Which of these 14 crystals that contain tin reaches an elastic constant C13 of 25.6 GPa, to within 2.0 GPa? To find out, we run PET-MAD-S 1.6 calculations in UPET 0.3.1, one crystal after another. For reference, the candidates and their formation energies from earlier calculations are:

| candidate | structure | formation energy (eV/atom) |
|---|---|---|
| AgPdSnSb | P3m1 | -0.2110 |
| Si2Ge3Sn | P3m1 | 0.0673 |
| HgSnPN | P3m1 | 0.4505 |
| Ge3Sn3N8 | R3 | 0.1060 |
| Ge2SnS3 | P-3m1 | -0.2441 |
| GaAg2Sn | P-6m2 | 0.1211 |
| KSnP | P6_3mc | -0.4723 |
| SnPbB12 | P4/mmm | 0.1376 |
| BeAg2SnS4 | I-42m | -0.5496 |
| Zn2SnPCl3 | P4/mmm | -0.6826 |
| GeSnSeS | P4/mmm | -0.2551 |
| Si9Sn | I-4m2 | 0.0604 |
| MgSn2As2 | R-3m | -0.2606 |
| Cs2GeSnI6 | P4/mmm | -1.1323 |

Among crystals that contain tin, a higher formation energy has mostly gone with a higher elastic constant C13 in earlier results, and the search uses this to choose candidates.

For Cs2GeSnI6, the first candidate, we get 6.2 GPa.

Too low, so we pick a candidate with a higher formation energy. Zn2SnPCl3 has -0.6826 eV/atom and gives 23.7 GPa.

The result lies within the tolerance, which makes this crystal the answer.